For Mo2TeSe2S (P2_1/m), the question is which biaxial strain in the (001) plane yields an effective hole mass of 0.908 mₑ, within 0.020 mₑ. The answer is sought through vdW-DF-cx calculations performed with SIESTA. Prior to these calculations, all structures were relaxed using r2SCAN+D3(BJ). Results can be obtained at -1.2, 0, +1.2 and +2.4 %. Intermediate or additional settings are not available.

At 0 %, the initial calculation yields 1.151 mₑ.

The value exceeds the target, and one run alone does not indicate the direction of change. A second run at +2.4 % yields 0.911 mₑ. The value is sufficiently close to the target of 0.908 mₑ, and the search is complete after two runs.